# A screen of crystals of 5 elements for a given shear modulus

Here we have 10 crystals of 5 elements. We want one whose shear modulus is 12.2 GPa, give or take 3.0 GPa. The runs use SevenNet-0 in SevenNet, one candidate at a time. The table shows the formation energy for each candidate. These values come from earlier calculations.

```json
[
  {"candidate": "Y4NbBi2SbSe14", "structure": "C2/m", "formation energy (eV/atom)": -0.9574},
  {"candidate": "ZrHfTiSiO8", "structure": "P2", "formation energy (eV/atom)": -3.0724},
  {"candidate": "Zn2Ga2CdGeO8", "structure": "Cm", "formation energy (eV/atom)": -1.5260},
  {"candidate": "Y2Sc6AlInN10", "structure": "Pm", "formation energy (eV/atom)": -1.5667},
  {"candidate": "Li2MgPbP2O8", "structure": "P-3", "formation energy (eV/atom)": -2.3458},
  {"candidate": "BaScNbSnO6", "structure": "R3m", "formation energy (eV/atom)": -2.6875},
  {"candidate": "ScAlGaInSe6", "structure": "Cm", "formation energy (eV/atom)": -0.8151},
  {"candidate": "Sc6Al3Ga2BN12", "structure": "P31m", "formation energy (eV/atom)": -1.2361},
  {"candidate": "Ba4ZrHfNb2O12", "structure": "P4/mmm", "formation energy (eV/atom)": -3.0550},
  {"candidate": "BaCaLiMgZn2", "structure": "Pm", "formation energy (eV/atom)": -0.1510}
]
```

The formation energy helps us here. In earlier results for crystals of 5 elements, crystals with a higher formation energy mostly had a lower shear modulus. We begin with BaScNbSnO6 and obtain 38.7 GPa. This is too high. So we pick a crystal with a higher formation energy: Y2Sc6AlInN10, with -1.5667 eV/atom. It gives 90.8 GPa. The result for Y2Sc6AlInN10 moved away from the target, against the rule of thumb. So the formation energy is not all that counts. We continue the search. Since the value is too high, we move to a crystal with a higher formation energy, namely ScAlGaInSe6 at -0.8151 eV/atom. Its result is 11.4 GPa. This crystal meets the target of 12.2 GPa. The search ends after three runs.